The question is which of 12 crystals of space group P-3m1 that contain bismuth has a density of 2.47 g/cm³, within 0.20 g/cm³. I calculated the density for one candidate at a time, with PBE in VASP.

This table lists the known mean atomic mass of every candidate.

```
candidate  mean atomic mass (u)
Sc2GaBiO2                  66.8
Bi2S                      150.0
Cu4Bi2S                   100.6
SiBi2Te5                  135.5
Bi2H3                      84.2
BiS7                       54.2
Be3Bi2                     89.0
BeBi2Se6                  100.1
Na6Bi                      49.6
Si2Bi2S                   101.2
BiSbS4                     76.5
InBiSe4                   106.6
```

I went by a trend seen in earlier results for crystals of space group P-3m1 that contain bismuth. Those with a higher mean atomic mass mostly have a higher density. The first candidate is InBiSe4. Its density comes out as 6.67 g/cm³. The value is too high. Next came Na6Bi, with a lower mean atomic mass of 49.6 u. That gives 2.35 g/cm³. That settles it, after two runs in total.